Calculations with vdW-DF-cx in SIESTA serve to determine the biaxial strain in the (110) plane at which BaO2 (I4/mmm) reaches a volume per atom of 17.0 Å³, within 0.1 Å³. The accessible settings are limited to -2, -1, 0, +1 and +2 %, and no intermediate values can be run.

Starting at 0 %, the result is 16.5 Å³. It is known that stretching a crystal usually gives it more volume. With the current value too low, the search moves to +2 %, and the run returns 17.0 Å³. With 17.0 Å³, the run at +2 % meets the target. In total, two runs were made.